The aim here is to find the strain along [110] under uniaxial stress that gives V3Co (Pm-3n) a density of 7.196 g/cm³ within 0.006 g/cm³. All calculations were done with PBEsol in the unnamed code. Only 0, +1, +2 and +3 % can be used as settings.

Starting at 0 %, I obtain 7.272 g/cm³. The value so far is too high. Since stretching a crystal usually lowers its density, I moved to +2 %, which gave 7.213 g/cm³. A linear estimate from the last two points gives about +2.6 %, so I chose the nearest available setting, +3 %. This yields 7.182 g/cm³. No available setting meets the tolerance. The target of 7.196 g/cm³ lies between the results for +2 % and +3 %, which are neighbouring settings, but neither is close enough. The closer of the two is +3 %, with 7.182 g/cm³. A straight line between the two results reaches the target at about +2.5 %.